This section determines the biaxial strain in the (001) plane at which the in-plane stress of Fe7Ni (C2/m) equals -10.131 GPa to within 1.000 GPa, using LDA calculations in VASP 6.6.1. Within the present scheme, calculations are possible exclusively at -2, -1, +1 and +2 %.

The initial run is made at -1 % and yields -5.116 GPa.

The current value is too high. It is known that more stretching needs more tensile stress. The search therefore moves to -2 %, which yields -10.718 GPa. This value meets the target of -10.131 GPa within the tolerance, and no further run is needed.